Our aim is to find the biaxial strain in the (0001) plane at which AlAs (wurtzite) has a strain normal to the plane of −1.2 %, within 0.1 %. To this end we carry out a series of r2SCAN calculations in VASP 6.6.1. Here the choice is limited: a run can be performed at -3, -1.5, +1.5 and +3 %, and at no other setting.

The first run, at −3 %, gives 1.4 %.
So far the result is too high. Physics tells us that a crystal that is stretched in a plane usually gets thinner across it, and following that hint we move to +1.5 %, where the value comes out at −0.6 %.
A straight line through the last two runs reaches the target at about +2.8 %. The nearest available setting is +3 %, which gives −1.2 %.
That falls within the tolerance, so no further runs are needed, and the search is complete after three runs.

It is helpful to see the whole sequence at once, so the table below gives each run described above in the order in which it was carried out.

```json
[
  {"strain (%)": -3, "normal strain (%)": 1.4},
  {"strain (%)": 1.5, "normal strain (%)": -0.6},
  {"strain (%)": 3, "normal strain (%)": -1.2}
]
```